## Finding the biaxial strain in the (001) plane that gives ZnCuAs (half-Heusler) a chosen volume per atom

For ZnCuAs (half-Heusler), we search for the biaxial strain in the (001) plane at which the volume per atom equals 16.427 Å³ within 0.010 Å³. All runs use PET-MAD-S 1.6 in UPET. Only -2, -1, 0, +1 and +2 % are available as settings for the runs.

The search begins at 0 %, which gives 16.494 Å³. We know that stretching a crystal usually gives it more volume. With the current value too high, this points to −1 %, which yields 16.430 Å³. We accept this result, since it falls within the tolerance around the target 16.427 Å³. The search ends after two runs.